Crystals that contain titanium screened by Young's modulus

Among 14 crystals that contain titanium, one is sought whose Young's modulus lies within 10.0 GPa of 322.0 GPa. Each candidate is calculated in turn with PET-OMat-S in UPET.

The table below lists the formation energy of each candidate, taken from earlier calculations.

\begin{tabular}{lrr}
\hline
candidate & structure & formation energy (eV/atom) \\
\hline
TiFePd & Imma & -0.218 \\
MgTiTlAg & F-43m & 0.057 \\
Ti4Co3Ni & Im-3m & -0.374 \\
Ti3Co2Pt2Si & Pm & -0.616 \\
HfTiVN3 & P3m1 & -1.517 \\
Ti2Al5Ag & Amm2 & -0.295 \\
Ti4Ni2WMoSi8 & Cm & -0.434 \\
ZrTiRuN3 & P3m1 & -1.005 \\
TiVN2 & P4/mmm & -1.391 \\
TiNi4As2 & P4\_2/mnm & -0.412 \\
TiCo3C & Pm-3m & -0.192 \\
Ti3NbN4 & Pm-3m & -1.555 \\
Ti4Fe3Co & Im-3m & -0.413 \\
TiRh2W & P4/mmm & -0.405 \\
\hline
\end{tabular}

For crystals that contain titanium, previous results show that the Young's modulus is mostly lower where the formation energy is higher. The next candidate is chosen with this in mind.

The first candidate is TiFePd, and its Young's modulus comes out at 164.0 GPa.

This is too low, so a crystal with a lower formation energy is taken next: ZrTiRuN3, with −1.005 eV/atom. It gives 284.1 GPa.

On a linear estimate the target corresponds to a formation energy of about −1.253 eV/atom. Among those left, TiVN2 lies closest with −1.391 eV/atom. Its result is 395.2 GPa.

Search concluded without a match. On the results so far and the selection rule, the sought crystal should have a formation energy between −1.391 eV/atom and −1.005 eV/atom, yet none of the remaining candidates falls within that interval. The closest value obtained was that of ZrTiRuN3, at 284.1 GPa.